The volume per atom of SiGeO4 (Cmmm) is to be brought to 8.914 Å³, within 0.006 Å³, by a suitable choice of strain along [001] under uniaxial stress. The calculations use PBE in VASP. Only the settings -1.5, 0, +1.5 and +3 % are available for runs.

The result of the first run, at 0 %, is 8.867 Å³. Here the value is too low, and stretching a crystal usually gives it more volume. This points to +1.5 % as the next setting, which yields 8.911 Å³. Since this falls within the tolerance, the search is complete after two runs.